The aim is to find the share of Sb replaced by Bi at which the density of states near the Fermi level of V3Sb2 (R-3m) comes to 0.86 states/eV per atom, within 0.01 states/eV per atom, using LDA calculations in SIESTA. The accessible settings are limited to 0, 25, 50, 75 and 100 %, and no intermediate values can be run.

Starting at 75 %, the result is 0.95 states/eV per atom.

Too high so far. With only one run the direction is unknown, so 25 % is tried next and gives 0.86 states/eV per atom. This meets the target of 0.86 states/eV per atom within the tolerance, and no further runs are needed after two runs.